### Target Debye temperature of CdSe (zinc blende) and the corresponding share of Se replaced by S

This memo sets out a search for the share of Se replaced by S giving CdSe (zinc blende) a Debye temperature of 215 K within 2 K, using PBE+D3 calculations in CP2K 2026.2. Only the settings 0, 25, 50, 75 and 100 % are available for calculation.

At 75 % the result is 198 K. The value is below the target. With only one point the direction is unknown, so we tried 50 %, which gives 192 K. The last step went the wrong way, so the next run was at 100 %, on the other side. It gives 214 K. This meets the target of 215 K within tolerance. The search is complete after three runs.